**The minimum direct gap of crystals of four elements: a screening for a specified value**

Among 11 crystals of four elements, a crystal with a minimum direct gap of 4.53 eV, within 0.20 eV, is sought. Candidates are calculated one after another with r2SCAN, using GPAW. Earlier calculations provide the volume per atom for every candidate. These values are given in the following table.

```json
[
  {"candidate": "BaSr2Hf3O9", "structure": "P4/mmm", "volume per atom (Å³)": 14.2},
  {"candidate": "Na3ScCl4F2", "structure": "I4/mmm", "volume per atom (Å³)": 30.0},
  {"candidate": "MgCu2GeTe4", "structure": "I-4", "volume per atom (Å³)": 28.4},
  {"candidate": "K2Ag2TeSe", "structure": "P4mm", "volume per atom (Å³)": 28.2},
  {"candidate": "Al3BSb2As2", "structure": "Pmm2", "volume per atom (Å³)": 23.4},
  {"candidate": "MgPb2SeS2", "structure": "I4/mmm", "volume per atom (Å³)": 24.9},
  {"candidate": "LaYAl2O6", "structure": "P-3m1", "volume per atom (Å³)": 12.7},
  {"candidate": "Sr2ZrGeO6", "structure": "Fm-3m", "volume per atom (Å³)": 12.4},
  {"candidate": "Al2GaBAs4", "structure": "Pmm2", "volume per atom (Å³)": 20.5},
  {"candidate": "YScSi2O7", "structure": "C2", "volume per atom (Å³)": 12.2},
  {"candidate": "Rb2TaNbO6", "structure": "Fm-3m", "volume per atom (Å³)": 13.1}
]
```

Earlier results show a trend for crystals of four elements: those with a larger volume per atom mostly have a smaller minimum direct gap. Candidates are chosen with this in mind.

For Rb2TaNbO6, the first candidate, the result is 2.16 eV.

Because the result lies below the target, the choice falls on a crystal with a smaller volume per atom, namely Sr2ZrGeO6 (12.4 Å³). The calculated value is 4.88 eV.

Since the value exceeds the target, the next candidate should have a larger volume per atom. The calculation for LaYAl2O6, whose volume per atom is 12.7 Å³, gives 4.39 eV.

With this result inside the tolerance, the search identifies this crystal as the one sought.